To find the strain along [001] under uniaxial stress that gives VSnSeS3 (P2_1/m) a uniaxial stress of -0.5 GPa (within 0.1 GPa), we ran a series of PBE+D3(BJ) calculations in the unnamed code. For this question, the choice is limited to -1.5, -0.75, +0.75 and +1.5 %, since those are the only settings at which runs are possible.

The first run, at +1.5 %, gives 0.4 GPa. At this point the result is too high. It is known that more stretching needs more tensile stress. Following that, the next run uses +0.75 %, and the value there is 0.2 GPa. A linear estimate from the last two runs puts the target near -1.87 %. We run at -1.5 %, the closest available setting, and get -0.5 GPa. This is acceptably close to the target of -0.5 GPa, so the search is complete.